### Finding the strain along [110] under uniaxial stress for a target maximum zone-centre phonon frequency without LO shift in GeO2 (rutile)

This search concerns GeO2 (rutile) and its maximum zone-centre phonon frequency without LO shift. The target is 794.59 cm⁻¹, with a tolerance of 1.00 cm⁻¹. The setting to vary is the strain along [110] under uniaxial stress, and the runs use PBE in VASP. Runs can be carried out at -0.75, 0, +0.75 and +1.5 % and at no other settings.

We begin with a run at +1.5 %. This gives 772.94 cm⁻¹. The first run was made at a setting at one end of the range, and its value was too low, so only settings on one side remain. The next run therefore uses +0.75 %, which gives 779.01 cm⁻¹. A straight line through the two latest runs suggests about -1.18 %. The run is made at -0.75 %, the closest available setting. It gives 794.03 cm⁻¹. The result falls inside the tolerance. The search is complete.